Which of 11 crystals that contain tellurium has a band gap of 1.465 eV, within 0.060 eV? The band gap is calculated for one candidate at a time with r2SCAN+D4 in the unnamed code. The calculations start from structures that had already been relaxed with r2SCAN. The candidates and their known mean atomic masses:

```
candidate	structure	mean atomic mass (u)
In2TeS	Pmn2_1	97
Ga2Te5	I4/m	111
LaBiTe2O	P4/nmm	124
GaInTe3	C2/m	113
SrTe2O6	Cmcm	49
Cd5Hg2Te6Se	Imm2	129
ZnHgTeSe	P3m1	118
LuTe2	P4/nmm	143
CdTe	R3m	120
HgZnTe2	R3m	130
Mg2ZnCd2HgTe6	C2	109
```

Earlier calculations on crystals that contain tellurium show mean atomic masses and band gaps mostly moving in opposite directions: a higher mean atomic mass tends to come with a smaller band gap. The search relies on this.

1. The first calculation, for HgZnTe2, gives a band gap of 0.366 eV.
2. To raise the value, the next choice has a lower mean atomic mass: Mg2ZnCd2HgTe6, with 109 u, giving 1.363 eV.
3. This is too low, so the next candidate has a lower mean atomic mass: In2TeS, at 97 u. It gives 1.458 eV.

This crystal is the one that was looked for, so the search ends after three runs.